The in-plane stress of BP (zinc blende) was to be brought to 10.09 GPa, within 1.00 GPa, by choice of the biaxial strain in the (001) plane. The runs used WC in SIESTA 5.4.2. Runs were possible only at the following settings: -3, -1.5, +1.5 and +3 %.

At +1.5 %, the first run gave 5.35 GPa. The next setting, +3 %, was chosen on the side indicated by the fact that more stretching needs more tensile stress, as the value so far was too low. It gave 10.19 GPa.

The result fell within the tolerance, and no further runs were needed. By interpolation, 10.09 GPa itself corresponded to about +2.97 %.